Which of these 13 crystals of space group I-42d has an effective electron mass of 0.41 mₑ, within 0.01 mₑ? We'll check them one by one, using LDA in SIESTA.

First, the minimum direct gap of each candidate. These come from earlier calculations.

```
candidate  minimum direct gap (eV)
Al2CO                        2.197
NaAlTe2                      2.223
MgZnO2                       2.155
Al2CS                        1.529
MgSiN2                       3.598
NaAlS2                       3.579
RbInS2                       1.782
CdSiAs2                      0.690
LiAlS2                       3.200
AgGaS2                       1.082
AlAuS2                       1.049
ScCuSe2                      1.376
AlAuTe2                      0.375
```

Here is a useful trend. Among crystals of space group I-42d, when the minimum direct gap is larger, the effective electron mass is mostly larger too. Earlier results show this. We follow it. Let's begin with AlAuS2. We get 0.16 mₑ. Below target. Next is Al2CO, whose minimum direct gap is larger, at 2.197 eV. We get 0.37 mₑ. Draw a straight line through the last two results. Target at a minimum direct gap of about 2.416 eV. So we take NaAlTe2, whose minimum direct gap is 2.223 eV. That gives 0.19 mₑ. With NaAlTe2 we drifted away from the target. So there's more to it than the minimum direct gap. Let's continue. Because the result was too low, I looked for a larger minimum direct gap and chose LiAlS2 at 3.200 eV. I got 0.41 mₑ. That is within the tolerance of the target. So we have found it, after four runs.